### The biaxial strain in the (001) plane needed for a given strain normal to the plane of TaC (rock salt)

For TaC (rock salt), the question is which biaxial strain in the (001) plane gives a strain normal to the plane of 0.6 %, with a tolerance of 0.1 %. The runs use PBEsol in CP2K 2026.2. Calculations are available only at -1.6, -0.8, +0.8 and +1.6 %.

The search begins at -0.8 %, which gives 0.3 %.

The value found up to this point is too low. A crystal that is stretched in a plane usually gets thinner across it, so the search moves to -1.6 %, where the result is 0.6 %. The target is reached within the tolerance, and the search finishes here.